There are 10 crystals of 5 elements to choose from. We want one whose band gap is 6.0 eV, to within 0.2 eV. The band gap is calculated for each candidate in turn, with GPAW 26.7.0 at the PBE0@PBE level. We did not relax the structures again here. They had already been relaxed with r2SCAN. Known values of mean atomic mass for the candidates:

```
candidate             mean atomic mass (u)
BaWMoPbO8 (I-4)                         63
SnPbBi2Cl2O4 (Amm2)                     88
Al3Ga2In3As2P6 (P1)                     56
BaSrZrHfO6 (P4/mmm)                     59
Cs2SnI4BrCl (I4mm)                     112
MgZrCdGeO6 (R3)                         40
MgCd4HgSe4S2 (Cm)                       88
Mg2ZnCdHg2Te6 (Pmm2)                   116
BaCaZrHfO6 (I-4)                        54
KPH2SeO3 (Cm)                           25
```

We pick candidates using earlier results for crystals of 5 elements. In that group, a higher mean atomic mass mostly means a smaller band gap. We start with Cs2SnI4BrCl. The result is 2.0 eV. Below target. The next choice is BaCaZrHfO6, with a lower mean atomic mass of 54 u. Its result is 6.4 eV. Drawing a straight line through the last two results gives a mean atomic mass of about 59 u. We pick BaSrZrHfO6, whose mean atomic mass of 59 u is closest. It gives 5.9 eV. This crystal matches the target within the tolerance. The search is done.